A search among crystals of space group P-4m2 for a given minimum direct gap

Among 9 crystals of space group P-4m2, one with a minimum direct gap of 1.074 eV, within 0.200 eV, is sought. Calculations with r2SCAN in Quantum ESPRESSO are run one candidate at a time. The crystal structures were relaxed beforehand with another method, PBE. The mean atomic mass is known for all candidates. It is listed below.

```
candidate,mean atomic mass (u)
ScNbO4,33.64
HfTiO4,48.39
Zr3HfO8,48.35
NbAlO4,30.65
Zr3HfS8,59.05
YNbO4,40.97
ZrHfO4,55.62
Rb3K3Au2O2,79.96
Rb3K3Ag2O2,62.14
```

Earlier results for crystals of space group P-4m2 show a trend. Those with a higher mean atomic mass mostly have a smaller minimum direct gap. We use this to guide the choice. We start with Rb3K3Ag2O2, which gives 0.398 eV. Since the value is too low, we move to a lower mean atomic mass. The candidate is ZrHfO4 (55.62 u), which gives 4.788 eV. A straight line through the last two results puts the target at a mean atomic mass of about 61.14 u. Of the candidates left, Zr3HfS8 comes nearest, with 59.05 u. It gives 1.194 eV. This matches the target of 1.074 eV. The search stops with this crystal.